# Selecting one of the films that contain manganese by its net spin moment per atom

This section describes how I searched 12 films that contain manganese for a net spin moment per atom of 0.803 μB (within 0.040 μB), computing the net spin moment per atom for each candidate in turn with LDA in SIESTA 5.4.2. The structures used here are those obtained from an earlier relaxation with PBEsol. The table below gives the density of states near the Fermi level of every candidate, taken from earlier calculations.

| candidate | crystal structure | film | DOS within 0.2 eV of the Fermi level (states/eV per atom) |
|---|---|---|---|
| MnFeNiPd(110) | Pmm2 | 6.4 Å | 0.9 |
| CaMn2Sb2(11-20) | P-3m1 | 4.2 Å | 0.8 |
| CsMn2P2(101) | I4/mmm | 10.9 Å | 0.7 |
| MnCo2O3(001) | – | 12 Å, Mn at the surface | 1.4 |
| CaMnZn2(100) | P4/nmm | 8.1 Å | 0.8 |
| MnSb(10-10) | – | 10 Å, Sb at the surface | 0.8 |
| MnFe2(001) | Fmmm | 11.9 Å | 1.3 |
| MnSi(001) | P2_13 | 4.5 Å | 0.7 |
| KMnFeAs2(110) | Cmme | 4.9 Å | 0.8 |
| CaMnFeAs2(100) | I-4m2 | 3.8 Å | 0.7 |
| MnAlGe(001) | P4/nmm | 17.5 Å | 0.7 |
| MnAlCo2(110) | – | 10 Å, Al at the surface | 1.0 |

To choose among the candidates, I relied on earlier results for films that contain manganese: in these, the net spin moment per atom is mostly larger where the density of states near the Fermi level is higher.

For the first candidate, MnAlCo2(110), the calculation gives 0.994 μB.

The value is above the target. Moving to a lower density of states near the Fermi level, I calculated MnFeNiPd(110), whose density of states near the Fermi level is 0.9 states/eV per atom, and found 1.912 μB.

Contrary to expectation, MnFeNiPd(110) ends up further from the target, a reminder that the density of states near the Fermi level is not all that counts. I continued from this point. Since the result exceeds the target, the next candidate has a lower density of states near the Fermi level. I took CsMn2P2(101) (0.7 states/eV per atom) and obtained 0.826 μB.

The search therefore ends here, with this crystal as the one sought.